# Which biaxial strain in the (001) plane gives ZrTiO4 (Pmn2_1) the minimum direct gap I wanted

I searched for the biaxial strain in the (001) plane at which the minimum direct gap of ZrTiO4 (Pmn2_1) comes to 3.238 eV, with a tolerance of 0.010 eV, running PBE in CP2K. My runs are limited to -2, -1, 0, +1 and +2 %, with nothing in between.

First I tried 0 %. That gives 3.274 eV.

That is too high, and one run doesn't tell me which way to go, so I made a second run at -1 %. It gives 3.305 eV.

Linearly, the last two runs point to about +1.2 %. I used +1 %, the nearest available setting, which comes out at 3.244 eV.

That falls inside the tolerance, and the search took three runs in total.

If it helps, all the runs mentioned above are collected below, oldest first.

```
strain (%),minimum direct gap (eV)
0,3.274
-1,3.305
1,3.244
```